Which of 12 films with (010) faces gives a work function of 5.05 eV? We accept results within 0.06 eV. Calculations use LDA in VASP 6.6.1, one candidate at a time.

The mean nearest-neighbour distance of every candidate is already known from earlier calculations. Here they are.

```
candidate       crystal structure                    film  mean nearest-neighbour distance (Å)
Nb2AsP(010)                  Imm2                  10.1 Å                                 2.50
W2MoSi5Ge(010)               Fmm2                  20.4 Å                                 2.55
WP2(010)                   Cmc2_1                  16.6 Å                                 2.27
TiSi2(010)                   Fddd                  10.2 Å                                 2.49
LiMg2Sn(010)                   Cm                   9.7 Å                                 2.90
Ti2Si3Ge(010)                   –  8 Å, Ge at the surface                                 2.49
NbWMo(010)                   Fmm2                  11.2 Å                                 2.69
VRuO4(010)                 P2_1/c                   9.5 Å                                 1.85
TiSiGe(010)                  Fdd2                   8.6 Å                                 2.54
VWO4(010)                    Cmmm                   6.7 Å                                 1.87
Al5Cu2(010)                   P-1                   5.7 Å                                 2.54
PdPtSi2(010)               P2_1/m                   7.1 Å                                 2.37
```

The choice is guided by earlier results for films with (010) faces. They show that a larger mean nearest-neighbour distance mostly comes with a smaller work function. The first candidate is Nb2AsP(010). Its work function comes out as 4.81 eV. The result is below the target. The next candidate should have a smaller mean nearest-neighbour distance. We take PdPtSi2(010), whose mean nearest-neighbour distance is 2.37 Å, and get 5.06 eV. The result is close enough to the target. So this crystal is the one we wanted.